Which strain along [0001] under uniaxial stress gives Ti2AlC (P6_3/mmc) a density of 4.145 g/cm³, within 0.006 g/cm³? Runs with HSE06 in the unnamed code settle this. We may carry out runs at -2, -1, 0, +1 and +2 % and at no intermediate or additional settings.

Run 1 at 0 %: 4.085 g/cm³. So far the result is too low, and stretching a crystal usually lowers its density. This points to −1 %, where we obtain 4.114 g/cm³. A straight line through the two latest results meets the target near −2.1 %, so the next run is at −2 %: 4.143 g/cm³. The result agrees with the target of 4.145 g/cm³ within the tolerance, so no further runs are needed.